The band gap of Al7GaAs8 (P-4m2) is to be brought to 1.677 eV, within 0.020 eV, by adjusting the biaxial strain in the (001) plane. Each run is an r2SCAN calculation in VASP 6.6.1. The available runs are limited to the settings 0, +1, +2 and +3 %.

The initial run is made at 0 % and gives 1.792 eV. At the extreme setting used first, the value was too high. This leaves only the settings on one side to be tried. The run at +2 % gives 1.570 eV.

The straight line through the two most recent results meets the target at about +1.0 %. The nearest possible setting is +1 %, and it gives 1.677 eV. This falls within the tolerance of the target, so the search ends.

The following table gives every run, in the sequence in which it was performed.

```
strain (%)  band gap (eV)
0                   1.792
2                   1.570
1                   1.677
```